Using PET-MAD-S 1.6 in UPET 0.3.1, we determine at which share of Y replaced by Sc the lattice parameter a of Y3AlGaN5 (Cm) comes to 10.4880 Å, within 0.0300 Å. The runs were limited to 0, 33.3, 66.7 and 100 %, and any answer has to be chosen from among these settings.

Run one is made at 100 %. It gives 10.1526 Å. Run one used an extreme setting and fell short of the target. With only one direction left to try, 33.3 % came next and gave 10.5035 Å. That result is close enough to the target of 10.4880 Å, and no further runs are needed.